The aim is to find the pressure that brings the mean nearest-neighbour distance of NiRu3 (Immm) to 2.4352 Å within 0.0008 Å, using PBEsol calculations performed in VASP. The available runs are restricted to the settings 0, 1.5, 3 and 4.5 GPa.

The initial run is made at 0 GPa and gives 2.4370 Å. As the current value is too high and pressure usually brings the atoms closer together, the search moves to 1.5 GPa. The result there is 2.4332 Å. No available setting reproduces the target of 2.4352 Å within the tolerance. It lies between the results for the neighbouring settings 0 GPa and 1.5 GPa, of which 0 GPa is closer, with 2.4370 Å. Linear interpolation between the two gives about 0.7 GPa.